Screening crystals that contain sulfur for a target band gap

The question was which of these 8 crystals that contain sulfur has a band gap of 1.6 eV, give or take 0.1 eV. I ran the candidates one by one with r2SCAN in GPAW.

Here is the formation energy of each candidate from earlier calculations.

| candidate | structure | formation energy (eV/atom) |
|---|---|---|
| ZnCu2PbS4 | Ama2 | -0.44 |
| Hf5Se3S | Cm | -1.12 |
| Mg3Cd3SeS5 | P3m1 | -1.21 |
| HgSnS2 | P3m1 | -0.35 |
| Cd3SnS4 | Pm-3m | -0.64 |
| Ni4Sb3S5 | R3 | -0.32 |
| BaSr3S6 | Imm2 | -1.88 |
| Sc2CdS4 | spinel | -1.86 |

Among crystals that contain sulfur, a higher formation energy mostly goes with a smaller band gap. That guides the choice here. I started with ZnCu2PbS4, which gave 0.0 eV. The result was below the target. So I went to a lower formation energy and chose BaSr3S6 (-1.88 eV/atom). That gave 1.5 eV. That matches 1.6 eV within the tolerance. This is the one. It took two runs.